For In2Ni3Au (P6/mmm), the biaxial strain in the (0001) plane is to be found at which the volume per atom equals 16.491 Å³ within 0.030 Å³. Runs are made with r2SCAN in GPAW. Calculations are available only at the settings -2.4, -1.6, -0.8 and 0 %.

The search is begun at 0 %, where 16.648 Å³ is found. A value that is too high has been obtained up to this point. Given that stretching a crystal usually gives it more volume, the next run is made at -0.8 %. The result is 16.475 Å³. The tolerance is met, and no further runs are needed. In all, two runs were made.